Locating the biaxial strain in the (001) plane at which InP (zinc blende) reached the desired c-axis lattice thermal conductivity at 300 K

We sought the biaxial strain in the (001) plane at which InP (zinc blende) had a c-axis lattice thermal conductivity at 300 K of 68.88 W/(m K), within 0.10 W/(m K), and answered the question with PET-OMat-S+D3(BJ) in UPET. Calculations could be performed at -1.5, -0.75, +0.75 and +1.5 %, and at these settings alone.

The first run, at +0.75 %, gave 68.01 W/(m K). As the result lay below the target and the direction was not yet known, a second run was made at -0.75 %. This gave 68.92 W/(m K). Since the value was within the tolerance, the search concluded, having required two runs in all. Interpolated between the runs, the setting for exactly 68.88 W/(m K) came out at about -0.684 %.